At which pressure does the bulk modulus of TiPtGe (half-Heusler) reach 222 GPa, within 3 GPa? We answer this with PBEsol calculations in VASP. The calculations can be run at 0, 3, 6 and 12 GPa and at no other settings.

Starting at 0 GPa, the result is 168 GPa. 6 GPa is tried next and gives 196 GPa. It was the only direction left, because the first run used an extreme setting and its value was too low. A straight line through the last two runs reaches the target at about 11.6 GPa. The nearest available setting is 12 GPa, which gives 222 GPa. That meets the target of 222 GPa: at 12 GPa, the result is 222 GPa, after three runs.